A target density among crystals of three elements

We want a crystal among 12 crystals of three elements whose density is 3.759 g/cm³ to within 0.300 g/cm³. Each candidate is calculated separately with r2SCAN+D3(BJ) in the unnamed plane-wave code. The table lists the known mean atomic mass of every candidate.

| candidate | structure | mean atomic mass (u) |
|---|---|---|
| LiMgBi | half-Heusler | 80.08 |
| In4CuAg | I422 | 105.12 |
| MgPSe3 | R-3 | 58.44 |
| ZnSn3O4 | I4mm | 60.69 |
| NbSeS | R3m | 67.98 |
| WMoSe4 | Pmma | 99.28 |
| H4NF | P6_3mc | 6.17 |
| AlB3N4 | Imm2 | 14.43 |
| TaPtTe4 | P2/m | 147.74 |
| Cu2GeCl6 | R-3 | 45.82 |
| Pt3Te4Se2 | Cm | 139.29 |
| MgGeO3 | R-3 | 28.99 |

In earlier results on crystals of three elements, the density was mostly higher for those with a higher mean atomic mass. This trend guides the choice.

LiMgBi is calculated first and gives 5.976 g/cm³.

This is too high, so the next candidate has a lower mean atomic mass: Cu2GeCl6, at 45.82 u. It gives 3.610 g/cm³.

This crystal is the match, and the search concludes.